Among 14 point defects in crystals that contain silicon, one is to be found whose maximum gap near the Fermi level equals 2.3 eV within a tolerance of 0.2 eV. The candidates are calculated one after another, with r2SCAN in the unnamed plane-wave code. The distance to the site's neighbours of each candidate is known from earlier calculations and is listed in the table below.

| candidate | crystal structure | defect | mean distance to neighbours (Å) |
|---|---|---|---|
| Si | Cmcm | Sb-doped, cell of 36 atoms | 2.58 |
| Si2GeN4 | Pm | 12.5% Bi | 2.12 |
| SiO2 | Ibam | Ge-doped, cell of 54 atoms | 1.72 |
| Mg2Si | antifluorite | Cu-doped, cell of 48 atoms | 2.68 |
| SiC | P6_3mc | As-doped, cell of 32 atoms | 1.94 |
| Ti2Pt2SiGe | P-4m2 | Cu-doped, cell of 24 atoms | 2.50 |
| ZrSiC2 | P6_3mc | La-doped, cell of 32 atoms | 2.36 |
| Mg2SiSnO6 | R3 | B-doped, cell of 40 atoms | 2.18 |
| SiSn | zinc blende | As-doped, cell of 32 atoms | 2.50 |
| SrSiO3 | C2/c | Sb-doped, cell of 30 atoms | 1.96 |
| SiGe4 | I-4m2 | P-doped, cell of 30 atoms | 2.43 |
| ZnAg2SiTe4 | I-4 | Bi-doped, cell of 40 atoms | 2.95 |
| YScSiO5 | C2 | Cl-doped, cell of 32 atoms | 2.13 |
| In2Si2O7 | Fd-3m | As-doped, cell of 44 atoms | 2.36 |

Earlier results for point defects in crystals that contain silicon show that those with a larger distance to the site's neighbours mostly have a smaller maximum gap near the Fermi level. This is used to guide the choice of the next candidate. The first candidate chosen is La-doped ZrSiC2. Its maximum gap near the Fermi level is calculated as 0.4 eV. A value below the target calls for a crystal with a smaller distance to the site's neighbours. The choice falls on Sb-doped SrSiO3 (1.96 Å), which yields 1.7 eV. A straight-line estimate gives a distance to the site's neighbours of approximately 1.78 Å for the target. Of the candidates left, Ge-doped SiO2 lies nearest, at 1.72 Å, and a value of 6.2 eV is found. Drawing a straight line through the two most recent results places the target near a distance to the site's neighbours of 1.93 Å. The candidate closest to this is As-doped SiC (1.94 Å), which yields 2.4 eV. This crystal meets the target within the tolerance, and no further candidates are examined after four runs.